In this protocol the maximum zone-centre phonon frequency without LO shift of 11 crystals of three elements is calculated one crystal after the other with PBEsol in the unnamed code until one of them reaches 623 cm⁻¹ within 20 cm⁻¹. The table below gives, for each candidate, the bulk modulus obtained in earlier calculations.

```
candidate	structure	bulk modulus (GPa)
Ta2SiGe	Pmm2	187.45
Mg2SnSe3	Immm	60.35
IrWO4	Cmmm	291.87
CuAuSn2	P-6m2	92.12
Zn2Ni6C	Fm-3m	212.02
MoSiGe	F222	194.78
LuZrHf2	Pmm2	90.95
TaAl2Ru3	P4/mmm	236.76
BaWO4	I4_1/a	62.91
Ba3GaO	Pm-3m	36.91
NiCu2Ag	P4/mmm	165.80
```

Since earlier results for crystals of three elements show a higher maximum zone-centre phonon frequency without LO shift mostly accompanying a higher bulk modulus, this relation serves as a guide in the search.

The first candidate is NiCu2Ag, for which the maximum zone-centre phonon frequency without LO shift comes out as 248 cm⁻¹. To raise the value toward the target, a crystal with a higher bulk modulus is chosen next: IrWO4, at 291.87 GPa, which gives 741 cm⁻¹. By a straight line through the last two results, the target lies near a bulk modulus of 261.70 GPa. TaAl2Ru3 comes closest among the rest (236.76 GPa) and gives 377 cm⁻¹. With the target set at 623 cm⁻¹, the computed values and the rule behind the search indicate that the crystal sought should have a bulk modulus somewhere between 236.76 GPa and 291.87 GPa. None of the untried candidates lies in that range, so the search ends after three runs. The result that came nearest was 741 cm⁻¹, obtained for IrWO4.